Sought: the pressure that brings the lattice parameter c of SiGe2C (P3m1) to 11.80 Å, within 0.02 Å. Each run uses r2SCAN in VASP 6.6.1. The choice is limited to 0, 4, 8, 12 and 16 GPa, since calculations are possible at these settings and at no others.

At 0 GPa, the first calculation gives 11.98 Å. It is known that pressure usually shortens the lattice parameters. Because the current value is too high, the next run used 4 GPa and obtained 11.87 Å. The last two runs, joined by a straight line, point to about 6.5 GPa. At 8 GPa, the nearest available setting, the result is 11.79 Å. Since the result is within the tolerance, the search ends.